# Matching a required longitudinal speed of sound within crystals that contain zirconium

Of 13 crystals that contain zirconium, which reaches a longitudinal speed of sound of 5.9 km/s, within 0.1 km/s? Calculations with PET-OMat-S in UPET answer this, one candidate at a time. Earlier calculations give the volume per atom for each candidate, as follows.

| candidate | structure | volume per atom (Å³) |
|---|---|---|
| Zr5Sn3 | P6_3/mcm | 22.88 |
| Zr2Ti2CN3 | R3m | 11.10 |
| ZrFe2WO8 | Amm2 | 13.96 |
| ZrTiPb2O6 | P4/mmm | 13.58 |
| ZrHfAl2Pd2 | P-62m | 17.75 |
| ZrNb2PdSi4 | Pm | 16.14 |
| ZrHfCN | Pm | 12.36 |
| Zr2Hf2CN3 | C2/m | 12.13 |
| ZrNiGe2 | P4/nmm | 16.34 |
| ZrNb2MoN4 | P3m1 | 11.18 |
| ZrHf3N4 | I4/mmm | 11.77 |
| Zr2HfTiN4 | Cm | 11.46 |
| ZrHfTi2Si6Ge2 | C2 | 15.85 |

Earlier results for crystals that contain zirconium show that a larger volume per atom mostly goes with a lower longitudinal speed of sound. This guides the choice of candidates.

1. Starting with Zr5Sn3 gives a longitudinal speed of sound of 4.7 km/s.
2. The result lies below the target, so ZrHfAl2Pd2 is tried next, as its volume per atom is smaller (17.75 Å³). It gives 4.8 km/s.
3. The value falls short of the target, so the next candidate has a smaller volume per atom. ZrFe2WO8, at 13.96 Å³, gives 4.4 km/s.
4. Contrary to the rule of thumb, the result for ZrFe2WO8 moved away from the target, which shows that volume per atom is not all that counts. As the result falls short of the target, we turn to a crystal with a smaller volume per atom, namely Zr2Ti2CN3 (11.10 Å³), which yields 8.4 km/s.
5. Drawing a straight line through the two most recent results points to a volume per atom of roughly 12.89 Å³. Among the candidates left, ZrHfCN lies closest, at 12.36 Å³, and its calculation returned 6.7 km/s.
6. Following a linear estimate, the target should lie at a volume per atom of about 12.95 Å³. No remaining crystal is closer to this than ZrTiPb2O6, at 13.58 Å³. Its result is 5.8 km/s.

This is within the tolerance, and the search stops at this crystal after six runs.